Which strain along [001] under uniaxial stress gives ZnCd3Te2Se2 (Amm2) a minimum direct gap of 1.11 eV, within 0.01 eV? Runs with GLLB-SC in GPAW settle it. The structures used here are r2SCAN relaxations. Runs are possible only at the following settings: -3.6, -2.4, -1.2 and 0 %.

The first run, at -2.4 %, gives 1.14 eV.

Too high. One point gives no direction, so the next run is at 0 %, with 1.07 eV.

A linear estimate from the last two runs puts the target near -1.4 %. The closest setting, -1.2 %, gives 1.11 eV.

This meets the target of 1.11 eV within the tolerance, and the search ends after three runs.